Goal: the biaxial strain in the (001) plane at which the strain normal to the plane of Zr2WMoN4 (Cm) reaches −0.444 %, within 0.060 %. Calculations use PBEsol in VASP. Calculations can be done for -1, -0.5, +0.5 and +1 % and for no other settings.

Starting point: +0.5 %. Result: −0.322 %. A crystal that is stretched in a plane usually gets thinner across it. The value so far is too high. So +1 % is tried next. It gives −0.627 %. The target of −0.444 % is not met by any setting. It lies between the results for +0.5 % and +1 %. Both miss the tolerance. +0.5 % gives the closest value, −0.322 %. Interpolation suggests about +0.70 %.